Finding the pressure at which Y2GaInO6 (P-6m2) reaches a given minimum direct gap

We want to find the pressure that brings the minimum direct gap of Y2GaInO6 (P-6m2) to 3.109 eV, with a tolerance of 0.030 eV, using PBEsol calculations in VASP 6.6.1. Only the settings 0, 4, 8, 12 and 16 GPa are open to calculation, so the search proceeds over this list alone.

We begin at 0 GPa and obtain 2.614 eV.
With the first setting taken from one end of the range, the value it gives is too low, and so the search can only continue in one direction. Moving on to 4 GPa, we obtain 2.757 eV.
A straight line through the last two runs reaches the target at about 13.8 GPa. The nearest available setting is 12 GPa, and it gives 3.010 eV.
From a linear estimate through the last two runs, the target should lie near 15.1 GPa. The closest setting on offer is 16 GPa, which gives 3.122 eV.
That is close enough to 3.109 eV to meet the tolerance, and the search is therefore finished.